Finding the biaxial strain in the (010) plane that gives SiGe8SnC2 (Cm) a target density

For SiGe8SnC2 (Cm), we search for the biaxial strain in the (010) plane that gives a density of 5.27 g/cm³ within 0.01 g/cm³, using PBEsol in GPAW 26.7.0. The data set contains runs at -1.6, -0.8, 0, +0.8 and +1.6 % only.

The first run, at 0 %, gives 5.33 g/cm³.

So far the result is too high. Because stretching a crystal usually lowers its density, the next run uses +0.8 % and obtains 5.27 g/cm³. With this result inside the tolerance, the search is complete.